Matching a required density within a set of crystals that contain lithium

Our goal is a crystal with a density of 5.5 g/cm³, allowing 0.2 g/cm³ either way. There are 12 crystals that contain lithium to choose from, and each calculation, done with PBE in VASP, covers one of them.

The table below gives the mean atomic mass of each candidate, which is known beforehand.

```json
[
  {"candidate": "Li6AlPb5 (P3m1)", "mean atomic mass (u)": 92},
  {"candidate": "LiBiO3 (R-3)", "mean atomic mass (u)": 53},
  {"candidate": "LiHO (Pmc2_1)", "mean atomic mass (u)": 8},
  {"candidate": "RbLi3O2 (P-3m1)", "mean atomic mass (u)": 23},
  {"candidate": "LiSnTeSe (R3m)", "mean atomic mass (u)": 83},
  {"candidate": "K3Li3AsP (R3m)", "mean atomic mass (u)": 31},
  {"candidate": "Li8SeS3 (Pm-3m)", "mean atomic mass (u)": 19},
  {"candidate": "SrLiNb2O6 (Cmmm)", "mean atomic mass (u)": 38},
  {"candidate": "LiCuBr2 (P4/mmm)", "mean atomic mass (u)": 58},
  {"candidate": "NaLiHg (P-6m2)", "mean atomic mass (u)": 77},
  {"candidate": "BaLiGaF6 (P312)", "mean atomic mass (u)": 36},
  {"candidate": "LiTiO2 (R3m)", "mean atomic mass (u)": 22}
]
```

This trend holds for crystals that contain lithium in earlier results: a higher mean atomic mass mostly comes with a higher density. It helps us decide which candidate to try.

1. The first candidate is BaLiGaF6. Its density comes out as 4.0 g/cm³.
2. Being below the target, the result points to a higher mean atomic mass. For LiCuBr2 (mean atomic mass 58 u), the calculation gave 4.7 g/cm³.
3. From the last two results, a straight line points to a mean atomic mass of about 83 u. Among those left, LiSnTeSe is closest with 83 u. The calculation gives 5.5 g/cm³.

This crystal fits the target, and the search is done.